### Search among crystals that contain tin for a target band gap

Our aim was to identify, among 10 crystals that contain tin, a crystal with a band gap of 0.26 eV to within 0.05 eV. Each candidate's band gap was calculated in turn with LDA in CP2K.

Previous calculations provide the formation energy for all candidates, which are summarised in the table that follows.

```
candidate            formation energy (eV/atom)
Ti3Si4SnS16 (I-4m2)                       -0.82
Ca3Ga3Ge2SnH3 (R3)                        -0.52
SnPb4Te4Se (R3m)                          -0.37
Sn2SeS (R-3m)                             -0.43
Si3GeSn2 (Cm)                              0.10
ZrSnO4 (I4_1/a)                           -2.80
GeSnSb8Te14 (P2/m)                        -0.13
TiSn3Te4S4 (R3m)                          -0.45
Al2SnPbO6 (R3)                            -2.33
SiGeSn (C2/m)                              0.07
```

Within crystals that contain tin, earlier results show the formation energy and the band gap moving in opposite directions for the most part, with a higher formation energy mostly meaning a smaller band gap, and this informed the order of the search.

1. The first candidate was Ti3Si4SnS16, whose band gap came out as 0.40 eV.
2. That was higher than wanted, so the search continued with Ca3Ga3Ge2SnH3, which has a higher formation energy at -0.52 eV/atom. Its result was 0.26 eV.

With this result the sought crystal had been found, and no further candidates were examined.